Selecting from crystals that contain aluminium by Debye temperature

Using PET-OMat-S in UPET, the Debye temperature is calculated for candidates from 13 crystals that contain aluminium in turn until one lies within 20 K of 258 K.

The following table gives the known mean atomic mass of each candidate.

```
candidate           mean atomic mass (u)
Al12Cu3Pt (Im-3m)                  44.34
AlCoCu (Pmmm)                      49.82
Al4PN3 (Amm2)                      22.62
AlGa5Sb3As3 (R3)                   80.47
AlIn3Co2Ni2 (I4mm)                 75.84
AlNi6Pt (P4/mmm)                   71.78
Al5GaN6 (P-6m2)                    24.06
BaSrTaAlO6 (F-43m)                 52.89
Zr3Hf3AlSn (R3)                   119.35
TiAl (P4/mmm)                      37.42
Al3RhIr2 (P4/mmm)                  94.72
Mg3Al (Cu3Au type)                 24.97
AlGa3InAs5 (R3m)                   72.56
```

The candidates are crystals that contain aluminium. For such crystals that contain aluminium, earlier results link a higher mean atomic mass with a lower Debye temperature in most cases. The choice relies on this link.

For the first candidate, AlCoCu, the Debye temperature comes out as 430 K. Above target. Next is AlGa5Sb3As3, chosen for its higher mean atomic mass (80.47 u), with the result 270 K. The result matches the target of 258 K within the tolerance, so this crystal is the one sought.